**Matching a desired substitution energy within a set of lead-doped crystals**

We look for a crystal among 9 lead-doped crystals whose substitution energy is 1.38 eV, to within 0.10 eV. Each candidate is calculated in turn with PBEsol, using the unnamed code. Earlier calculations provide the distance to the site's neighbours for every candidate, as summarised below.

| candidate | crystal structure | defect | mean distance to neighbours (Å) |
|---|---|---|---|
| Ta2Si | I4/mcm | Pb-doped, cell of 24 atoms | 3.0626 |
| ThSb2 | Cmme | Pb-doped, +1.5% biaxial strain in the (110) plane, cell of 24 atoms | 3.2739 |
| Al3Ni2 | P-3m1 | Pb-doped, cell of 30 atoms | 2.7814 |
| MgO2 | Pa-3 | Pb-doped, cell of 48 atoms | 2.4285 |
| Ti | P6/mmm | Pb-doped, cell of 36 atoms | 2.9875 |
| Al2In3As5 | R3m | Pb-doped, cell of 40 atoms | 2.7366 |
| FeCo2Si | Heusler | Pb-doped, cell of 32 atoms | 2.5622 |
| CaF2 | fluorite | Pb-doped, cell of 48 atoms | 2.4856 |
| CdP2 | Pna2_1 | Pb-doped, cell of 24 atoms | 2.5864 |

Among lead-doped crystals, a larger distance to the site's neighbours has mostly gone together with a lower substitution energy in earlier results. The search uses this as a guide.

A first calculation, for Pb-doped Al3Ni2, yields 1.67 eV.

Since the value is too high, the next candidate is Pb-doped Ta2Si, with a larger distance to the site's neighbours of 3.0626 Å. Its result is 3.60 eV.

The result for Pb-doped Ta2Si moved away from the target, against the rule of thumb. The distance to the site's neighbours is evidently not all that counts, and the search continues. To bring the value down, we go to a larger distance to the site's neighbours. The candidate Pb-doped ThSb2, at 3.2739 Å, gives 1.34 eV.

Since this is within the tolerance of the target, no further crystals need to be examined.